Si3Ge (R3m): adjusting strain along [0001] under uniaxial stress to reach a target mean nearest-neighbour distance

This search concerns Si3Ge (R3m): which strain along [0001] under uniaxial stress gives a mean nearest-neighbour distance of 2.3935 Å, within 0.0020 Å? Each run is a PET-OMat-S calculation in UPET. Only the settings -2.4, -1.2, 0, +1.2 and +2.4 % are available, so the search is limited to these values.

We start at 0 % and get 2.3770 Å. Our value is too low, and stretching a crystal usually moves its atoms apart. The search therefore moves to +2.4 %, where we get 2.3972 Å.

The results at 0 % and +2.4 % enclose the target. Next comes +1.2 %, between them, which gives 2.3888 Å. We end the search without a match. The neighbouring settings +1.2 % and +2.4 % bracket the target of 2.3935 Å, yet both miss the tolerance. +2.4 % comes closest, giving 2.3972 Å, and a linear estimate puts the target at about +1.9 %.